For CuAg5As2S8 (C2), the pressure is sought at which the lattice parameter b comes to 10.6937 Å within 0.0080 Å. The runs use HSE06 in VASP 6.6.1. Calculations are available only at the following settings: 0, 0.5, 1, 1.5 and 2 GPa.

The first run, at 0 GPa, gives 10.7662 Å.

It is known that pressure usually shortens the lattice parameters. As the value is too high, the search moves to 1 GPa and obtains 10.6905 Å.

The target of 10.6937 Å is thus met within the tolerance, and the search stops here.